Comparing crystals that contain bismuth against a target maximum zone-centre phonon frequency without LO shift

The aim is to find, among 11 crystals that contain bismuth, a crystal with a maximum zone-centre phonon frequency without LO shift of 303.57 cm⁻¹ within 20.00 cm⁻¹. Candidates are calculated one after another with vdW-DF-cx in SIESTA. Below, the mean nearest-neighbour distance of each candidate is given as found in earlier calculations.

| candidate | structure | mean nearest-neighbour distance (Å) |
|---|---|---|
| NbBiO4 | Cmmm | 2.0477 |
| TaBiO4 | Cmmm | 2.0466 |
| SrBi2O6 | P-31m | 2.2129 |
| LiCuBi | half-Heusler | 2.7349 |
| Pb4Bi2O | I4/mmm | 2.7675 |
| LiCdBi | half-Heusler | 2.9510 |
| BiSbBr6 | C2 | 2.8572 |
| LaBiS2O | P4/nmm | 2.5436 |
| GaInBi2 | R-3m | 3.0174 |
| TlBi2 | P6/mmm | 3.3300 |
| LiSnBi | half-Heusler | 3.1429 |

The choice here is guided by earlier results for crystals that contain bismuth: a larger mean nearest-neighbour distance mostly comes with a lower maximum zone-centre phonon frequency without LO shift.

1. The first candidate is TlBi2, and its maximum zone-centre phonon frequency without LO shift comes out as 77.95 cm⁻¹.
2. This is too low, so a crystal with a smaller mean nearest-neighbour distance is tried next: LiCdBi, whose mean nearest-neighbour distance is 2.9510 Å. It gives 190.00 cm⁻¹.
3. A linear estimate based on the last two results points to a mean nearest-neighbour distance of about 2.5669 Å, and LaBiS2O, the nearest remaining candidate at 2.5436 Å, yields 496.83 cm⁻¹.
4. A linear estimate from the last two results places the target near a mean nearest-neighbour distance of 2.8002 Å. The closest remaining candidate is Pb4Bi2O (2.7675 Å), which yields 186.73 cm⁻¹.
5. Next comes LiCuBi, whose mean nearest-neighbour distance of 2.7349 Å is closest to the linear estimate of 2.6831 Å. Its result is 290.69 cm⁻¹.

This meets the target: LiCuBi gives 290.69 cm⁻¹.